At what strain along [0001] under uniaxial stress does GaIn4Sb3P2 (R3m) reach a volume per atom of 31.30 Å³, to within 0.02 Å³? To find out, we run PBE calculations in VASP 6.6.1 at several settings. The set of settings that can be run is fixed to 0, +0.8, +1.6 and +2.4 %.

To begin, we calculate at 0 %. The result is 31.02 Å³. The current result is too low. It is known that stretching a crystal usually gives it more volume, so the search continues with +1.6 %. This gives 31.29 Å³. The result falls within the tolerance, which completes the search.